Our question is which of 12 crystals of space group P-6m2 that contain ruthenium has a maximum zone-centre phonon frequency without LO shift equal to 386 cm⁻¹, within a tolerance of 4 cm⁻¹. We answer it by calculating one candidate at a time, with SevenNet-0 in SevenNet 0.13.0.

We already know the mean atomic mass of all candidates. It is listed below.

| candidate | mean atomic mass (u) |
|---|---|
| CoPdRu2Si2 | 70.61 |
| NiRu5 | 94.01 |
| Ru8SiGe3 | 87.88 |
| TiPdRu2Si2 | 68.77 |
| Ag3Ru7 | 103.11 |
| Co3Ni5Ru2 | 67.24 |
| Al5Co3Ru2 | 51.38 |
| Co3Ag5Ru2 | 91.83 |
| Zn5Co3Ru2 | 70.58 |
| CoNiRu2 | 79.94 |
| Ru4SiGe | 84.17 |
| Ir3Ru7 | 128.42 |

For crystals of space group P-6m2 that contain ruthenium, earlier results suggest a simple rule: where the mean atomic mass is higher, the maximum zone-centre phonon frequency without LO shift is mostly lower. We let this rule guide the search.

We begin with CoNiRu2. Its maximum zone-centre phonon frequency without LO shift comes out as 298 cm⁻¹.

Because this is too low, the next run is for Al5Co3Ru2, a crystal with a lower mean atomic mass (51.38 u). It yields 386 cm⁻¹.

This is the crystal we were looking for, and the search ends here after two runs.